### The share of Hf replaced by Zr required for a chosen mean nearest-neighbour distance in HfN (rock salt)

The mean nearest-neighbour distance of HfN (rock salt) depends on the share of Hf replaced by Zr. We seek the setting that gives 2.2489 Å, within 0.0010 Å, using calculations with PET-OMAD-S in UPET. The admissible settings for a run are 0, 25, 50, 75 and 100 %. No other values can be treated.

The calculation at 75 %, our starting point, gives 2.2681 Å.

This value is too high. One run alone cannot show which way to go, so we next calculate at 25 %, with the result 2.2550 Å.

From a linear estimate based on the last two runs, the target should be reached at about 2 %. The run at 0 %, the nearest possible setting, gives 2.2485 Å.

This lies within the tolerance of the target, and the search ends here after three runs.